# Locating the biaxial strain in the (001) plane at which CdTe (zinc blende) reached the desired density

The question was at which biaxial strain in the (001) plane the density of CdTe (zinc blende) would reach 5.678 g/cm³, within 0.010 g/cm³. Calculations with Stillinger-Weber in LAMMPS 22 Jul 2025 were used to answer it. Only the settings 0, +1.2, +2.4 and +3.6 % were open to calculation.

A first run was made at +3.6 %. It gave 5.573 g/cm³. Because stretching a crystal usually lowers its density, and the value up to this point was too low, +1.2 % was taken as the next setting. It yielded 5.713 g/cm³. The runs at +1.2 % and +3.6 % enclosed the target. The next setting, +2.4 %, was taken from between them and gave 5.641 g/cm³. No setting met the tolerance. The target of 5.678 g/cm³ fell between the results for the adjacent settings +1.2 % and +2.4 %, of which +1.2 % came closer with 5.713 g/cm³. Linear interpolation placed the target at about +1.8 %.